We look for a crystal among 15 crystals that contain chlorine with a band gap of 2.366 eV, to within 0.200 eV. Each candidate is calculated separately, using HSE06 in the unnamed plane-wave code. All structures were first relaxed with PBEsol and then used as they were. To guide the choice, here is the mean atomic mass of every candidate, known before the search.

```
candidate             mean atomic mass (u)
Cs2Pb2Br3Cl3 (Pmmm)                 102.63
ScZn2Te3Cl (P-6m2)                   84.85
Y2I2NCl (P-4m2)                      80.18
La2I2NCl (P-4m2)                     96.85
K2Na3Cl5 (I4/mmm)                    32.44
Lu2Cl3F3 (P-6m2)                     64.16
LaSc2S4Cl (P4/mmm)                   49.06
Cs4HfGeCl12 (R-3m)                   67.12
LiCuBrCl (P3m1)                      46.46
K6MnCl8 (Fm-3m)                      38.21
La5Pb3Cl (P6_3/mcm)                 150.18
ErBi2ClO4 (P4/mmm)                   85.58
Cs2Pb2I2BrCl3 (Pmmm)                112.03
Cs2TiBr3Cl3 (R3m)                    73.31
PrBi2ClO4 (P4/mmm)                   82.29
```

The search is guided by a trend seen in earlier results for crystals that contain chlorine. Those with a higher mean atomic mass mostly have a smaller band gap.

The first candidate is Cs2Pb2I2BrCl3, and its band gap comes out as 1.928 eV.

That is too low, so the next candidate has a lower mean atomic mass: Cs2Pb2Br3Cl3, with 102.63 u. It gives 2.199 eV.

Its result is within the tolerance, so the search stops here with this crystal as the answer.